Selecting among crystals that contain sulfur by density of states near the Fermi level

The aim is to find, among 10 crystals that contain sulfur, one whose density of states near the Fermi level equals 0.161 states/eV per atom within 0.020 states/eV per atom. Candidates are calculated one at a time with r2SCAN, using the unnamed code. Structural relaxation had been carried out with PBEsol before the present calculations. Below, each candidate is listed with its known mean atomic mass.

| candidate | mean atomic mass (u) |
|---|---|
| Cd4As2S (P3m1) | 90 |
| VTl2CS (P-6m2) | 101 |
| CuS (NiAs type) | 48 |
| Zr2CS (P6_3/mmc) | 57 |
| Rb2VCS (P-6m2) | 53 |
| TiCr2S4 (C2/m) | 40 |
| LaS2 (P4/nmm) | 68 |
| MnCu2SnS4 (I-42m) | 54 |
| V5S4 (I4/m) | 43 |
| LiNiSO (P3m1) | 28 |

Among crystals that contain sulfur, a higher mean atomic mass mostly goes with a lower density of states near the Fermi level, according to earlier results. The search uses this trend.

1. We start with TiCr2S4, which gives 0.408 states/eV per atom.
2. To lower the result, we select LaS2, with a higher mean atomic mass of 68 u. Its value is 0.154 states/eV per atom.

This crystal is therefore the one sought, found after two runs.